**Tuning of ZnSe (P4/nmm) toward a target in-plane stress by means of the biaxial strain in the (001) plane**

Runs at different values of the biaxial strain in the (001) plane were performed with PBE+D3(BJ) in VASP in order to bring the in-plane stress of ZnSe (P4/nmm) to −1.94 GPa, within 0.30 GPa. Only the settings -3, -1.5, +1.5 and +3 % could be sampled in the runs.

At −1.5 %, a value of −1.21 GPa is obtained.

The last value was found to be too high. This points to the side of −3 %, because more stretching needs more tensile stress, and a value of −2.58 GPa was obtained with that setting.

No setting was found within the tolerance. The target, −1.94 GPa, falls between the values for the neighbouring settings −3 % and −1.5 %, of which −3 % comes closest with −2.58 GPa. A straight line between them gives the target at approximately −2.3 %.